Which of 10 crystals that contain arsenic has a minimum direct gap of 2.9 eV, within 0.1 eV? The minimum direct gap was calculated for one candidate at a time with rSCAN in GPAW.

Values of the volume per atom from earlier calculations are available for all candidates and are shown in the table.

```
candidate        volume per atom (Å³)
In2AsP (P-4m2)                 26.923
B3AsP2 (P3m1)                  12.302
Al4As3P (Amm2)                 22.258
LiBeAs (P4/nmm)                14.509
GaAs (wurtzite)                22.915
Ga3AsP2 (P3m1)                 21.302
In3AsP2 (P3m1)                 26.531
Al2Ga2AsP3 (Pm)                21.079
Al3AsP2 (P3m1)                 21.258
Al5GaAs6 (Pmm2)                22.892
```

Among crystals that contain arsenic, a larger volume per atom has in earlier results mostly gone together with a smaller minimum direct gap, and the search makes use of this. For In3AsP2, the first candidate, the calculated minimum direct gap is 0.6 eV. The value lies below the target. LiBeAs, whose volume per atom is smaller at 14.509 Å³, is therefore calculated next and gives 1.7 eV. To raise the result, a candidate with a smaller volume per atom is needed. B3AsP2, at 12.302 Å³, gives 2.9 eV. Since the value is within the tolerance, this crystal is identified as the one sought, and no further candidates need to be examined.